For GaCuS2 (I-42d), I need the biaxial strain in the (001) plane that brings the minimum direct gap to 3.174 eV, within 0.006 eV. The runs use r2SCAN0 in VASP 6.6.1. The geometries come from an earlier HSE06 relaxation. I can only run the calculation at -1.5, -0.75, 0, +0.75 and +1.5 %.

I start at +0.75 %. It gives 3.081 eV.
The result is too low. With only one point I do not know which way to move, so I run +1.5 %: 3.057 eV.
From a straight line through the last two runs: about -2.16 %. Next run at -1.5 %, the closest I can use. Result: 3.170 eV.
This is close enough to 3.174 eV. The search ends after three runs.